One at a time, 13 crystals of space group P3m1 are calculated with r2SCAN in VASP 6.6.1 until one gives a density of 5.085 g/cm³ within 0.300 g/cm³. Known values of mean atomic mass for all candidates are given in the following table.

\begin{tabular}{lr}
\hline
candidate & mean atomic mass (u) \\
\hline
ZrNbWC3 & 67.3 \\
GaIn4As3N8 & 54.1 \\
Cd3HgTe2S2 & 107.1 \\
Al2Ga3InSb6 & 92.4 \\
InFeAsN & 64.9 \\
SiGe2 & 57.8 \\
AgPtRu2 & 126.3 \\
MgCd7Se2S6 & 72.6 \\
Mg3Se2S & 43.8 \\
NiAuSnBi & 145.8 \\
CuAgAuSn & 121.8 \\
Ge3Pb & 106.3 \\
Ge11C & 67.6 \\
\hline
\end{tabular}

For crystals of space group P3m1, earlier results show that a higher mean atomic mass mostly goes with a higher density. This trend guides the choice of the next candidate. The calculation for CuAgAuSn comes first and returns 10.271 g/cm³. Next is MgCd7Se2S6, whose mean atomic mass of 72.6 u is lower. Its result is 4.642 g/cm³. Next is Al2Ga3InSb6, whose mean atomic mass of 92.4 u is higher. Its result is 5.096 g/cm³. This identifies the crystal sought, which concludes the search.